We wish to determine the biaxial strain in the (100) plane for which HfPtS4 (P2/m) has a mean nearest-neighbour distance of 2.456 Å, allowing a tolerance of 0.001 Å. Each trial is a calculation with rev-vdW-DF2, carried out in VASP 6.6.1. Calculations are available only at the following settings: -2.4, -1.2, 0, +1.2 and +2.4 %.

We begin at +2.4 %, which yields 2.462 Å.

Because stretching a crystal usually moves its atoms apart, a result that is too high tells us on which side of the current setting to look. The next run uses +1.2 % and yields 2.457 Å. The result is within the tolerance, so the target of 2.456 Å is met and no further runs are needed.